One candidate at a time, PBE calculations in VASP give the density of 16 crystals of four elements, with the aim of reaching 3.50 g/cm³ within 0.30 g/cm³. The table below gives the known mean atomic mass of each candidate.

```
candidate,structure,mean atomic mass (u)
ZrSiGe2O8,P3,33
CaGaSnH,P3m1,57
Al2In3As3N2,Cm,65
Ga7Sb3As3P,P1,79
Al3GaPN3,P6_3mc,28
CoPtSeO,R3m,87
Sr2ZrSnO6,P4/m,48
Co3NiPdPt,Pmm2,89
Si5Ge3Sn3C5,R3m,48
TiVWN3,P3m1,54
TiCoNiSi6,I4mm,37
FeNi9PdPt,P4mm,74
Mg2CdCo3O6,P3m1,36
Si3Ge2PbC2,P3m1,58
AlGa3InN5,R3m,42
Ba2H3Se6N,P-62m,64
```

Among crystals of four elements, a higher mean atomic mass has mostly gone with a higher density in earlier results, and the search uses this as a guide.

1. The first candidate is Si3Ge2PbC2, and its density comes out as 5.76 g/cm³.
2. This is too high, so a crystal with a lower mean atomic mass is next: AlGa3InN5, whose mean atomic mass is 42 u. It gives 5.66 g/cm³.
3. The result is too high. Turning to a lower mean atomic mass, the next candidate is Al3GaPN3 (28 u), which gives 3.56 g/cm³.

This crystal is the one that was looked for, and the search ends after three runs.